# Mean nearest-neighbour distance of ScGa2Mo (Pmm2) as a function of biaxial strain in the (001) plane

This search uses PBEsol in SIESTA 5.4.2 to find out at which biaxial strain in the (001) plane the mean nearest-neighbour distance of ScGa2Mo (Pmm2) comes to 2.786 Å, within 0.002 Å. Runs can be done only at -1, 0, +1 and +2 %, and at no other settings.

At 0 %, the first result is 2.771 Å.

So far the result is too low, and stretching a crystal usually moves its atoms apart. That points to +1 %, and the run there gives 2.785 Å. That is within tolerance of the target, so the search stops here after two runs.